# Which pressure gives SiO2 (P3_121) the minimum direct gap I wanted

Here the goal is a minimum direct gap of 9.1 eV for SiO2 (P3_121), to within 0.1 eV, by adjusting the pressure. I did the calculations with G0W0@PBE in VASP 6.6.1. For the structures I used PBE relaxations done in advance, with a different method from the one used here. For this I'm restricted to runs at 0, 5, 10 and 20 GPa.

My first run was at 10 GPa, which gives 9.4 eV.

The value is above the target, and with a single point I can't tell the direction, so I tried 5 GPa next, which gives 9.3 eV.

The straight line through the last two results hits the target around −5.0 GPa. The closest setting is 0 GPa, and that gives 9.1 eV.

This is close enough to 9.1 eV, so no further runs were needed.